We now ask which of 13 crystals that contain lithium has a band gap of 1.7 eV, within 0.2 eV. The band gap is calculated with r2SCAN in the unnamed code, one candidate at a time.

The table below summarizes the formation energy of each candidate, taken from earlier calculations.

```
candidate           formation energy (eV/atom)
LiCoF4 (P2_1/c)                          -2.52
LiSc2Co (Heusler)                        -0.08
LiTaO2 (P6_3/mmc)                        -2.59
Li2Al3AgTe6 (P31m)                       -0.57
LiF (rock salt)                          -3.17
Li4Cu3AgS4 (I-42m)                       -0.82
NaLiTa2O6 (R32)                          -2.89
Na2Li (I4/mcm)                            0.05
Li2ZnGeTe2Se2 (P1)                       -0.76
Li3RuC4 (Immm)                            0.07
Li2HgBi (F-43m)                          -0.24
LiOsO3 (R-3c)                            -1.46
NaLiH4Cl2O2 (Cmcm)                       -1.46
```

To choose among the candidates, we use a trend seen in earlier results for crystals that contain lithium: those with a higher formation energy mostly show a smaller band gap.

The first candidate is Na2Li, and its band gap comes out as 0.0 eV. Since the value is too low, the next candidate should have a lower formation energy. We take Li2Al3AgTe6, with -0.57 eV/atom, which gives 0.7 eV. The result is below the target. We therefore choose a candidate with a lower formation energy, namely Li2ZnGeTe2Se2 at -0.76 eV/atom, and obtain 1.7 eV. The result lies within the tolerance, which makes this the crystal sought. No further candidates need to be checked.